The question for MgZn2O3 (P-3m1) is at which pressure its volume per atom reaches 9.65 Å³, within 0.03 Å³. We are answering it with PBE calculations in VASP. Only 0, 3, 6, 9 and 12 GPa are open to us as settings for the runs.

At 0 GPa, the starting point, the result is 10.00 Å³.

Our current value is too high, and pressure lowers the volume per atom. That tells us which side to search, so the next setting was 6 GPa, giving 9.66 Å³.

This meets the target of 9.65 Å³ within the tolerance, and the search is finished.